## Screening point defects in crystals that contain aluminium for a target substitution energy

Calculations with SevenNet-l3i5+D3(BJ) in SevenNet 0.13.0 were made, one candidate at a time, to find which of 10 point defects in crystals that contain aluminium reached a substitution energy of 0.444 eV, within 0.100 eV. Before the search, the change in volume per atom of every candidate was available from earlier work, and these values were tabulated as follows.

```
candidate,crystal structure,defect,change in volume (%)
La2YAlO6,R-3,"Lu-doped, cell of 40 atoms",-0.850
AlInBi2,P-4m2,"Si-doped, cell of 32 atoms",0.062
GaAlN2,R3m,"Pb-doped, cell of 28 atoms",4.041
Al2Ga2InSb5,R3m,"Sn-doped, cell of 40 atoms",-0.096
Al2O3,C2/m,"Ga-doped, cell of 30 atoms",1.315
Al2In5P7,R3m,"Ga-doped, cell of 42 atoms",0.038
AlGa2SbP2,Imm2,"Ge-doped, −2.25% biaxial strain in the (001) plane, cell of 30 atoms",0.149
AlIn2N3,P3m1,"Si-doped, cell of 24 atoms",-0.624
Al2Ga3InN6,P3m1,"Cd-doped, cell of 48 atoms",1.525
AlN,wurtzite,"Ga-doped, +2.4% biaxial strain in the (0001) plane, cell of 72 atoms",0.234
```

Earlier results for point defects in crystals that contain aluminium showed that those with a larger change in volume per atom mostly had a higher substitution energy, and this guided the choice of candidates. The search began with Lu-doped La2YAlO6, which gave -0.724 eV. The value fell short of the target, and Ga-doped Al2In5P7, whose change in volume per atom of 0.038 % was larger, was calculated next. It gave 0.386 eV. This crystal met the target within the tolerance, which concluded the search after two runs.